# Searching crystals that contain manganese for a target density

The aim is a density of 6.76 g/cm³ (within 0.40 g/cm³) among 13 crystals that contain manganese. r2SCAN+rVV10 calculations in VASP treat one candidate at a time.

Each candidate's mean atomic mass, available beforehand, is tabulated below.

| candidate | structure | mean atomic mass (u) |
|---|---|---|
| ScMnS2 | P4/mmm | 41 |
| MnCo3 | Cu3Au type | 58 |
| MnPS3 | C2/m | 36 |
| MnPt3 | Cu3Au type | 160 |
| Mn3Si | Cu3Au type | 48 |
| MnNi6Sn | P4/mmm | 66 |
| MnFeCo3Ni3 | P4mm | 58 |
| MnFe2Co | P3m1 | 56 |
| Mn3Pb | Cu3Au type | 93 |
| MnNi3 | Cu3Au type | 58 |
| MnRh | CsCl type | 79 |
| MnPd3 | Cu3Au type | 94 |
| MnFePt2 | I-4m2 | 125 |

Earlier results for crystals that contain manganese indicate that those with a higher mean atomic mass mostly have a higher density, which is used to guide the search.

We begin with MnPS3, obtaining 2.97 g/cm³. A higher mean atomic mass is needed, and MnNi6Sn (66 u) is calculated next, returning 9.26 g/cm³. Following a straight line through the last two results points to a mean atomic mass of roughly 54 u. The nearest candidate, MnFe2Co with 56 u, gives 9.43 g/cm³. The result for MnFe2Co moved away from the target, against the rule of thumb, so mean atomic mass is not the only factor. The search continues. A lower mean atomic mass is needed, and ScMnS2 (41 u) is calculated next, returning 3.91 g/cm³. From a straight line through the two latest points, the target lies near a mean atomic mass of 49 u. We calculate Mn3Si, at 48 u, and obtain 6.73 g/cm³. The result matches the target of 6.76 g/cm³, so this crystal is the one sought.